## Search over thickness of a film with (11-20) faces for a target mean nearest-neighbour distance in Si2GeC (P6_3mc)

The task is to find the thickness of a film with (11-20) faces at which the mean nearest-neighbour distance of Si2GeC (P6_3mc) reaches 2.0099 Å, within 0.0040 Å, using PBEsol calculations in GPAW 26.7.0. Runs are possible at 3.4, 5.1, 6.9 and 8.6 Å only, so the answer has to be one of these settings.

A first run is made at 6.9 Å and gives 1.9969 Å. Since the value is below the target and a single run gives no direction, a second run follows at 5.1 Å, giving 1.9880 Å. The last step went the wrong way, so the next run is at 8.6 Å, on the other side. It gives 2.0084 Å. Here the target of 2.0099 Å is met within the tolerance, after three runs in total.

In the table below, the runs described so far are listed in the order in which they were carried out.

| thickness (Å) | mean nearest-neighbour distance (Å) |
|---|---|
| 6.9 | 1.9969 |
| 5.1 | 1.9880 |
| 8.6 | 2.0084 |